### Crystals that contain aluminium: search by effective electron mass

Target: an effective electron mass of 0.317 mₑ ± 0.020 mₑ, among 11 crystals that contain aluminium. Each effective electron mass is calculated individually with PBEsol in FLEUR MaX-R8.1. The table lists the band gap of each candidate, taken from earlier calculations.

| candidate | structure | band gap (eV) |
|---|---|---|
| ScAlIn2N4 | R-3m | 1.7 |
| Al2SbAs | P-4m2 | 0.6 |
| Al4AsP3 | Amm2 | 1.2 |
| Al2InP2N | I-4m2 | 0.3 |
| MgAl2O4 | spinel | 5.2 |
| YSc4AlIn2N8 | Pm | 0.8 |
| LaAlO3 | R-3c | 3.9 |
| MgAl2C2 | P-3m1 | 1.7 |
| ScAlBi2O6 | P4/mmm | 0.9 |
| AlGaIn2S6 | R3 | 0.9 |
| Sc2AlInN4 | P2/m | 1.4 |

For crystals that contain aluminium, earlier results link a larger band gap to a larger effective electron mass in most cases. This trend guides which candidate is tried next.

We start with MgAl2C2. Its effective electron mass comes out as 0.358 mₑ.

That is too high, so a crystal with a smaller band gap comes next: Sc2AlInN4, with a band gap of 1.4 eV. It gives 0.493 mₑ.

This runs against the rule of thumb. The result for Sc2AlInN4 lies further from the target, so the band gap does not tell the whole story. Since the value is too high, we choose Al2SbAs, whose band gap is smaller at 0.6 eV. The result is 0.126 mₑ.

Since the value is too low, we choose Al4AsP3, whose band gap is larger at 1.2 eV. The result is 0.299 mₑ.

This crystal matches the target of 0.317 mₑ, and the search ends after four runs.